The aim was to find the pressure at which the maximum zone-centre phonon frequency without LO shift of HfO2 (P4_2/nmc) reached 665.5 cm⁻¹ within 2.0 cm⁻¹. This was determined from PBEsol calculations in Quantum ESPRESSO 7.5. The grid of settings comprised 0, 4, 8 and 12 GPa only.

A first calculation was made at 8 GPa and gave 695.2 cm⁻¹. As the first result lay above the target and its dependence on the setting was not yet known, the next run was made at 4 GPa. This gave 678.1 cm⁻¹. From the last two points, a linear estimate put the target at roughly 1.1 GPa. The closest setting, 0 GPa, was used next and gave 665.0 cm⁻¹. This lay close enough to the target of 665.5 cm⁻¹, and the search stopped after three runs.